Which of the crystals that contain aluminium has the wanted shear modulus

Let us find, among 12 crystals that contain aluminium, one whose shear modulus is 28.42 GPa within 1.00 GPa. We calculate the candidates one by one with LDA in GPAW 26.7.0.

Here is the formation energy of each candidate, taken from earlier calculations.

\begin{tabular}{lrr}
\hline
candidate & structure & formation energy (eV/atom) \\
\hline
AlGaInAs3 & P3m1 & -0.31 \\
Al3Sb2As & I-4m2 & -0.24 \\
Al2PN & P3m1 & -0.81 \\
AlInCu2O4 & C2/m & -1.79 \\
ScAlInN3 & P3m1 & -1.19 \\
Al2Si2TeS & P2/m & -0.42 \\
GaAlAs2 & R3m & -0.39 \\
AlGaS3 & R3c & -0.95 \\
AlGaSbP & Pmm2 & -0.26 \\
AlGaIn2Sb4 & P-42m & -0.11 \\
LiAlTe2 & R-3m & -0.63 \\
Al4As3P & P-43m & -0.50 \\
\hline
\end{tabular}

For crystals that contain aluminium, earlier results show the formation energy and the shear modulus mostly moving in opposite directions, so a higher formation energy suggests a lower shear modulus. That guides our choice.

First up is Al2PN, with a result of 58.26 GPa.

Too high a result points to a higher formation energy, and AlGaInAs3, at -0.31 eV/atom, is calculated next, yielding 36.98 GPa.

A linear estimate from the last two results suggests a formation energy of roughly -0.11 eV/atom. We take AlGaIn2Sb4, whose formation energy of -0.11 eV/atom is nearest, and get 26.42 GPa.

Using a linear estimate through the last two points, we aim for a formation energy of about -0.15 eV/atom. That leads us to Al3Sb2As, with -0.24 eV/atom, and the result is 32.96 GPa.

The search ends without finding a suitable crystal. By our rule and the values computed so far, the formation energy should lie between -0.24 eV/atom and -0.11 eV/atom, yet none of the remaining candidates falls there. The closest result was for AlGaIn2Sb4, which gave 26.42 GPa.